In this section I try to find which of 13 films that contain silicon has a band gap of 4.5 eV to within 0.1 eV, calculating the band gap of one candidate after another with HSE06 in the unnamed code. The table below gives the mean nearest-neighbour distance for each candidate, taken from earlier calculations.

| candidate | crystal structure | film | mean nearest-neighbour distance (Å) |
|---|---|---|---|
| AlSiP3(001) | Pnma | 6.1 Å | 2.26 |
| Ag2SiTe3(010) | Cmc2_1 | 7.6 Å | 2.56 |
| SrCu2SiS4(100) | I-42m | 15.3 Å | 2.28 |
| CdSiN2(010) | Pna2_1 | 16.7 Å | 1.85 |
| CdSiP2(110) | I-42d | 10.0 Å | 2.30 |
| Ag2SiSe3(010) | Cmc2_1 | 10.8 Å | 2.36 |
| Sr3SiO(100) | Pnma | 14.1 Å | 2.64 |
| CdAg2SiS4(100) | I-42m | 13.8 Å | 2.26 |
| MgSiO3(110) | Cmcm | 5.2 Å | 1.75 |
| Cu2SiS3(100) | Cmc2_1 | 16.2 Å | 2.17 |
| ZnSiO3(11-20) | R-3 | 9.5 Å | 1.76 |
| Cd2SiSnP4(100) | I-4 | 5.8 Å | 2.36 |
| SiO2(001) | rutile | 9.4 Å | 1.71 |

Earlier results for films that contain silicon show that those with a larger mean nearest-neighbour distance mostly have a smaller band gap, and this trend was used to guide the choice of candidates.

I started with CdSiN2(010), and its band gap comes out as 2.7 eV. Since the result is too low, I chose a crystal with a smaller mean nearest-neighbour distance next, namely SiO2(001) (1.71 Å), and it gives 4.5 eV. As this falls within the allowed deviation from 4.5 eV, this crystal is the one that was sought, and the search stopped here.